Among 15 crystals of space group P3m1, which one has a minimum direct gap of 1.171 eV, within 0.040 eV? Calculations with PBE+D3 in CP2K check one candidate at a time. The table below gives the volume per atom for each candidate. The values come from earlier calculations.

| candidate | volume per atom (Å³) |
|---|---|
| RbLiSO | 23.16 |
| LuBiO3 | 14.41 |
| Sn4SeS7 | 23.78 |
| CaGaGeH | 17.55 |
| Zn3SeS2 | 20.69 |
| ZnCd2S3 | 23.33 |
| Zn2CdSe3 | 24.75 |
| GaAlAs2 | 23.33 |
| CaAlSiH | 17.08 |
| Cd3Te2Se | 33.11 |
| Al6AsP5 | 20.99 |
| Al2GaSb3 | 29.72 |
| Ga2InP3 | 22.38 |
| KLiSO | 20.63 |
| CsLiSO | 26.21 |

Among crystals of space group P3m1, earlier results link volume per atom and minimum direct gap. A larger volume per atom mostly means a smaller minimum direct gap. We pick candidates on that basis.

The first candidate is Al2GaSb3. Its minimum direct gap comes out as 0.483 eV.

Below the target. The next candidate, ZnCd2S3, has a smaller volume per atom of 23.33 Å³. It gives 1.198 eV.

This is the crystal we were looking for.